## How the biaxial strain in the (001) plane changes the band gap of HfSiO4 (I4_1/amd)

In this example we search for a value of the biaxial strain in the (001) plane. At that value, the band gap of HfSiO4 (I4_1/amd) should be 5.705 eV, give or take 0.009 eV. We use r2SCAN-L in VASP for every run. Keep in mind that only a few settings are available. They are -1, -0.5, 0, +0.5 and +1 %.

At -0.5 %, the first calculation yields 5.657 eV. We are too low. A single run cannot show the right direction. The second run, at 0 %, gives 5.613 eV. Draw a straight line through the last two runs. It reaches the target at about -1.05 %. The nearest available setting is -1 %, which gives 5.701 eV. This result is within the tolerance. No more runs are needed.